## Finding a suitable mean nearest-neighbour distance among crystals of three elements

Which of 14 crystals of three elements has a mean nearest-neighbour distance of 2.3433 Å, within 0.0400 Å? To answer this, we calculate the mean nearest-neighbour distance with LDA in CP2K, one candidate at a time.

Each candidate's mean atomic mass is known in advance. The values are as follows.

```
candidate          mean atomic mass (u)
Ni2AgSi (Heusler)                  63.3
ZnPbSe2 (R-3m)                    107.6
NaInTe2 (I4/mcm)                   98.3
LaZnSb2 (P4/nmm)                  112.0
Ge3SeS2 (I4/mmm)                   60.2
CdCN2 (R-3m)                       38.1
CdGeTe2 (I4/mcm)                  110.1
Al2Ni3Cu3 (Pmm2)                   52.6
Si5GeC4 (Imm2)                     26.1
Ge2SnC3 (P3m1)                     50.0
La3AlC (Pm-3m)                     91.1
Si2Ge3Sn (P3m1)                    65.5
ZnGe2O3 (C2/m)                     43.1
ScAlN2 (P4/mmm)                    25.0
```

For crystals of three elements, a higher mean atomic mass has mostly gone together with a larger mean nearest-neighbour distance in earlier results. We use this to decide which candidate to try.

Our first choice is NaInTe2, and its mean nearest-neighbour distance turns out to be 2.9697 Å.

This is above the target. A lower mean atomic mass should help. Al2Ni3Cu3 has a mean atomic mass of 52.6 u, and its result is 2.4779 Å.

A linear estimate from the two most recent results suggests a mean atomic mass of roughly 40.1 u. The closest candidate left is CdCN2, at 38.1 u, which yields 1.5062 Å.

A straight line through the last two results puts the target at a mean atomic mass of about 50.6 u. Of the remaining candidates, Ge2SnC3 comes nearest, with 50.0 u, and gives 1.9711 Å.

After four runs, it is worth taking stock. The rule behind the search, together with the values computed so far, places the wanted mean atomic mass between 50.0 u and 52.6 u. None of the candidates left to try has a value in that interval, so the search stops at this point. Of the crystals computed, Al2Ni3Cu3 came closest, at 2.4779 Å.